Using the unnamed code with r2SCAN, we screen 13 crystals that contain titanium one by one for a density of 4.272 g/cm³ within 0.300 g/cm³. Known values of mean atomic mass for all candidates are given below.

| candidate | structure | mean atomic mass (u) |
|---|---|---|
| TiPbN2 | Ima2 | 70.8 |
| TiTaSi | P-62m | 85.6 |
| TiTa2Mo3 | P4/mmm | 116.3 |
| Ti3AlCu2 | P4/mmm | 49.6 |
| Ti2InB | P6_3/mmc | 55.3 |
| TiTaSi4 | F222 | 56.9 |
| TiGeO4 | I4_1/a | 30.7 |
| TiNiSi2Ge2 | C2 | 51.3 |
| Ti2Ni | P-3m1 | 51.5 |
| TiTaW2 | Heusler | 149.1 |
| Ti2Pd | I4/mmm | 67.4 |
| KTiTlF6 | P3m1 | 45.0 |
| TiSiGe2N4 | I-4 | 34.7 |

The choice is guided by earlier results for crystals that contain titanium: those with a higher mean atomic mass mostly have a higher density.

First, Ti3AlCu2 is calculated: 5.598 g/cm³.

The value is too high. TiSiGe2N4, with a lower mean atomic mass (34.7 u), gives 4.357 g/cm³.

The search stops here: this is the crystal sought.